Of 12 crystals that contain gallium, which reaches a Young's modulus of 175.5 GPa, within 5.0 GPa? Calculations with PBEsol in VASP answer this, one candidate at a time. For each candidate, the formation energy from earlier calculations is:

```
candidate	structure	formation energy (eV/atom)
AlGa3Sb2As2	P-4m2	-0.184
ScAl2GaO6	P-3m1	-2.931
GaAuHg2Te4	I-4	-0.161
YGa2InO6	R3	-2.266
AlGaIn2Sb4	Amm2	-0.075
SrLi2Ga2	I4/mmm	-0.298
Sc2AlGaN4	I-4	-1.322
GaAuS2	R-3m	-0.406
LuGaIn2O6	P-6m2	-2.137
MgGa4CdO8	F-43m	-1.982
Ga2CdO4	I-4	-1.655
Al3GaBiSb3	Pmm2	-0.051
```

For crystals that contain gallium, earlier results link a higher formation energy to a lower Young's modulus in most cases. The choice follows this rule. First candidate: Ga2CdO4. Its Young's modulus comes out as 69.9 GPa. The value falls short of the target, so the next candidate has a lower formation energy. ScAl2GaO6, at −2.931 eV/atom, gives 266.0 GPa. Drawing a straight line through the two most recent results points to a formation energy of roughly −2.342 eV/atom. Among the candidates left, YGa2InO6 lies closest, at −2.266 eV/atom, and its calculation returned 178.2 GPa. This meets the target within the tolerance, so the search ends here with this crystal.